The aim was to find the biaxial strain in the (001) plane at which the volume per atom of WSe3 (P4/ncc) reached 29.721 Å³, within 0.020 Å³. Calculations with optB88-vdW in CP2K were used. Runs were possible only at -1.5, -1, -0.5 and 0 %.

A first calculation at -0.5 % returned 29.599 Å³. The last value came out too low. As stretching a crystal usually gives it more volume, the appropriate side was clear, and 0 % produced 29.723 Å³. This was close enough to 29.721 Å³ to end the search. In total it took two runs.